The question here is at which pressure the Fermi velocity of Ni2SiGe (Heusler) reaches 6.82 ×10⁵ m/s, within 0.01 ×10⁵ m/s. I answer it with calculations using r2SCAN in VASP 6.6.1. Runs are possible only at the following settings: 0, 4, 8 and 12 GPa.

Starting at 0 GPa, the calculation gives 6.62 ×10⁵ m/s. Only one direction is open now. The first run used the setting at the edge of the range and fell short, so the next run uses 8 GPa. Its result is 6.81 ×10⁵ m/s. This meets the target of 6.82 ×10⁵ m/s within the tolerance, which ends the search.